# Search over share of Se replaced by S for a set ionisation energy in Hf3TeSe5 (single layer)

For Hf3TeSe5 (single layer), at which share of Se replaced by S does the ionisation energy come to 6.04 eV within 0.03 eV? This is settled by r2SCAN calculations in VASP 6.6.1. Before these calculations, all structures were relaxed with PBE. Only 0, 20, 80 and 100 % are on offer as run settings.

A first calculation at 20 % comes out at 5.67 eV. The value is below the target. With only one point the direction is unknown, so we try 0 %, which gives 5.64 eV.

The value moved away from the target, so we turn back and try 80 % on the other side, which gives 6.06 eV. That is near enough to 6.04 eV. Search finished after three runs.

All runs so far, in the order they were made:

```
share replaced (%)  ionisation energy (eV)
20                                    5.67
0                                     5.64
80                                    6.06
```